For Si (R-3), the density should be 6.1 g/cm³, within 0.1 g/cm³. Which share of Si replaced by Sn gives this? PBEsol calculations in VASP 6.6.1 are used to find out. The available settings are 0, 25, 50, 75 and 100 %, and no others.

We begin at 0 % and get 2.6 g/cm³. The first value was too low, and it came from an end setting. Only one direction is open. The next run uses 50 % and gives 5.1 g/cm³. The last two runs give a straight line. It reaches the target at about 70 %. We run at 75 %, the nearest setting, and get 5.9 g/cm³. Right direction, not far enough. We continue to 100 % and get 6.5 g/cm³. The results for 75 % and 100 % bracket 6.1 g/cm³. Both miss the tolerance. We report 75 % as the closest, with 5.9 g/cm³. A straight line through the two results gives about 83 % for the target.